This section shows how to search a set of 14 crystals of four elements for a Young's modulus of 410.2 GPa, within 10.0 GPa. The Young's modulus of each candidate is calculated in turn with MACE-MPA-0 in MACE 0.3.16. For each candidate, the volume per atom is known from earlier calculations and is shown below.

```
candidate            volume per atom (Å³)
ScTaBO (P-6m2)                      11.82
La2GaNi8Cu (P-6m2)                  14.83
Zr2TiNbSi8 (Pmm2)                   15.68
Zr2TiNbN4 (Pmmm)                    11.35
Rb6AlGaO6 (Cm)                      20.71
Li2ScTaIr4 (R-3m)                   14.72
LaIn2BO6 (R32)                      13.15
Zn3HgTe2S2 (P3m1)                   26.38
Cs2Rb2Br2O (I4/mmm)                 41.50
ZrNbNO3 (P2_1)                      11.82
Ti2V2SiGe (P4mm)                    14.69
Ta5Cr2WN8 (C2/m)                    10.24
Mn6Hg2CN (P4/mmm)                   12.87
AlGa2As2N (Pm)                      18.82
```

Earlier results for crystals of four elements show that those with a larger volume per atom mostly have a lower Young's modulus. We use this trend to guide our choice.

A first calculation is made for Li2ScTaIr4. The result is 206.9 GPa.

This is too low, so we next choose a crystal with a smaller volume per atom: Ta5Cr2WN8, whose volume per atom is 10.24 Å³. It gives 411.5 GPa.

Its value matches the target of 410.2 GPa within the tolerance, so this crystal is the one we sought.